Using PBE in VASP, runs at several settings of the thickness of a film with (010) faces are made until the ionisation energy of ZrTiPb2O6 (Amm2) lies within 0.02 eV of 5.13 eV. Calculations are available only at 4, 8, 12 and 16.1 Å.

At 16.1 Å, the first run yields 5.30 eV. The value from the first run, at the end of the range, is too high. The search therefore continues on the one remaining side with 12 Å, which yields 5.29 eV. The change was in the right direction, though too small, so 4 Å is tried next, with 4.92 eV. The runs at 4 Å and 12 Å lie on either side of the target. At 8 Å, between them, the value is 5.12 eV. This meets the target of 5.13 eV within the tolerance, and no further runs are needed.

The table below lists all runs described above, in the order in which they were performed.

```
thickness (Å)  ionisation energy (eV)
16.1                             5.30
12                               5.29
4                                4.92
8                                5.12
```